This search looked for the pressure that brought the lattice parameter c of Al2Cu (I4/mmm) to 10.939 Å, with a tolerance of 0.020 Å, using PBEsol in VASP. The set of settings at which runs could be made was restricted to 0, 3, 6, 9 and 12 GPa.

The first run, at 3 GPa, gave 11.120 Å. Because pressure usually shortens the lattice parameters, a result that was too high indicated which side to search next. The workflow ran 6 GPa and obtained 11.025 Å.

A straight line through the last two runs reached the target at about 8.7 GPa. The nearest setting available was 9 GPa, which gave 10.939 Å. With 10.939 Å at 9 GPa, the target was met. In total, three runs were made.